This section records a search among 16 crystals that contain tantalum for one with an elastic constant C33 of 229.48 GPa, within 20.00 GPa. Each candidate was calculated in turn with PET-OMat-S in UPET.

I start from the formation energies obtained in earlier calculations, which the table below gives for each candidate.

```
candidate,structure,formation energy (eV/atom)
Ta4NbC5,R-3m,-0.618
TaCrAl10,P312,-0.129
Ta8Cr,I4/mmm,0.025
TaCu3Se4,I-42m,-0.339
TaVB2,R-3m,-0.514
TaW3N4,P-3m1,-0.478
Ti2TaNbRu4,P4/mmm,-0.494
TiTaCu2,P4/mmm,0.055
TaNbMoC2,R3m,-0.460
Ta2NbP3,P-62c,-0.354
TaMoN2,P4/mmm,-0.552
Zr2HfTaNb2N6,P3m1,-1.384
TiTaMo,P3m1,-0.088
TaMoC2,P4/mmm,-0.246
TaSiSn,P3_212,-0.024
Ta4WN5,P-6m2,-0.994
```

For crystals that contain tantalum, earlier results indicate that a higher formation energy mostly goes with a smaller value of elastic constant C33, and I chose the candidates with this in mind. My first calculation was for TaNbMoC2. The result is 426.51 GPa. The result lies above the target, so the next candidate was TiTaMo, with a higher formation energy of -0.088 eV/atom. Its result is 236.03 GPa. This crystal meets the target of 229.48 GPa, and I ended the search here.